Choosing the biaxial strain in the (010) plane that gives Ni2SiGe (Pmn2_1) a wanted strain normal to the plane

The question here is at which biaxial strain in the (010) plane the strain normal to the plane of Ni2SiGe (Pmn2_1) reaches -2.56 %, within 0.20 %, and we answer it with PET-OMat-S calculations in UPET 0.3.1. What we have to work with is a fixed set of settings, namely -2, -1, +1 and +2 %.

First we try +1 %. That gives -1.29 %.

What we have so far is too high. Physics helps here: a crystal that is stretched in a plane usually gets thinner across it. Following that, the next setting is +2 %, and it gives -2.42 %. That is close enough, and with two runs made the search is finished.